## Search for the share of Ga replaced by La that gives GaAgO2 (R-3m) the wanted band gap

Calculations with PBEsol (unnamed code) were used to establish which share of Ga replaced by La brings the band gap of GaAgO2 (R-3m) to 1.0 eV, with a tolerance of 0.1 eV. Runs are restricted to 0, 33.3, 66.7 and 100 %.

A value of 0.6 eV is obtained in the first run, at 0 %.
The first run was made at one end of the available range, and its result was too low. Only settings on one side of it therefore remain, and the next run uses 66.7 %, which gives 2.1 eV.
A linear estimate from the last two points puts the target near 18 %, so the next run is at 33.3 %, the closest available setting. It yields 1.0 eV.
The result meets the target of 1.0 eV within the tolerance, which ends the search.